**WMoTe2Se2 (P3m1): solving for the pressure at a wanted density**

For WMoTe2Se2 (P3m1), I searched for the pressure that gives a density of 8.816 g/cm³ within 0.010 g/cm³, using MACE-MPA-0+D3(BJ) in MACE 0.3.16. There are no runs outside 0, 0.5, 1 and 1.5 GPa, so intermediate settings cannot be checked.

At 0 GPa the result is 8.583 g/cm³.

The value so far is too low. Since pressure raises the density, the next setting to try is 1 GPa, which gives 8.747 g/cm³.

The last two runs, joined by a straight line, reach the target at roughly 1.42 GPa. At 1.5 GPa, the nearest possible setting, the result is 8.817 g/cm³.

This meets the target within the tolerance. Total: three runs.

Below is the complete record of runs, in chronological order.

```
pressure (GPa)  density (g/cm³)
0                         8.583
1                         8.747
1.5                       8.817
```